**Finding the strain along [001] under uniaxial stress that gives Y2ScInN4 (C2/m) the wanted transverse strain**

Task: find the strain along [001] under uniaxial stress at which the transverse strain of Y2ScInN4 (C2/m) reaches −0.251 %, within 0.060 %. Each trial is a PBEsol calculation in the unnamed code. You may choose from -2.4, -1.2, +1.2 and +2.4 %, and no other settings are possible.

A first calculation at −1.2 % yields 0.304 %. So far the result is too high, and it is known that a crystal that is stretched in one direction usually shrinks across it. The search therefore continues with +2.4 % and obtains −0.547 %. A straight line through the last two runs reaches the target at about +1.1 %. The nearest available setting is +1.2 %, which gives −0.284 %. The target of −0.251 % is now met within the tolerance, and the search is complete.